# Finding the pressure that gives Ga4Bi2SbP (I-42m) a chosen lattice parameter a

Using PBE+D3 in GPAW, I searched for the pressure at which Ga4Bi2SbP (I-42m) has a lattice parameter a of 6.071 Å, with a tolerance of 0.004 Å. Because the available runs cover just 0, 0.5, 1, 1.5 and 2 GPa, the question can only be answered to the resolution of these settings.

At 0 GPa, the first calculation gives 6.092 Å. It is known that pressure usually shortens the lattice parameters. As the result up to this point was too high, this pointed towards 1 GPa, which gave 6.054 Å. A straight line through the last two runs reaches the target at about 0.55 GPa. The nearest available setting is 0.5 GPa, which gives 6.073 Å. As this falls within the tolerance, no further runs were needed.